Using PET-OMAD-S in UPET, we search for the strain along [001] under uniaxial stress at which the density of TiVCN (P4/mmm) comes to 5.62 g/cm³, allowing a deviation of 0.01 g/cm³. The calculations cover only the settings -2, -1, 0, +1 and +2 %.

We start the search at 0 %, which gives 5.69 g/cm³.

So far the value is too high. Given that stretching a crystal usually lowers its density, the search turns to +1 %, where the calculation yields 5.66 g/cm³.

A straight line through the last two runs reaches the target at about +2.3 %. The nearest available setting is +2 %, and it gives 5.62 g/cm³.

This lies within the tolerance, and the search ends after three runs.